At which strain along [11-20] under uniaxial stress does the uniaxial stress of AlBPN (P3m1) come to -3.17 GPa, within 0.30 GPa? Calculations with PET-OMat-S in UPET are used to answer this. Calculations are available only at the following settings: -1, -0.5, +0.5 and +1 %.

The first run, at +1 %, gives 2.91 GPa.
It is known that more stretching needs more tensile stress. As the value was too high, the search moved to -0.5 %, and the result was -1.71 GPa.
Linear estimation from the last two runs places the target near -0.97 %. The closest available setting, -1 %, gives -3.35 GPa.
This meets the target within the tolerance. In total, three runs were needed.